**Adjusting the biaxial strain in the (001) plane to give NiPt3Si4 (Pm) a chosen volume per atom**

The question here is at which biaxial strain in the (001) plane the volume per atom of NiPt3Si4 (Pm) reaches 14.41 Å³, within 0.03 Å³. Calculations with PBE in VASP 6.6.1 answer it. One thing to be aware of is that the setting cannot be varied freely. Runs are possible at -2.4, -1.2, 0, +1.2 and +2.4 % and at no other values.

I started at 0 %, which gives 14.60 Å³. The current result is too high, and stretching a crystal usually gives it more volume. Putting those two together, the next setting to try was -2.4 %. It gave 14.27 Å³. A linear estimate from the last two runs suggests -1.4 %. I ran the nearest available setting, -1.2 %, and got 14.43 Å³. This result is within the tolerance, which ends the search.

Here are the same runs again as a table, in the order they were done.

\begin{tabular}{lr}
\hline
strain (\%) & volume per atom (Å³) \\
\hline
0 & 14.60 \\
-2.4 & 14.27 \\
-1.2 & 14.43 \\
\hline
\end{tabular}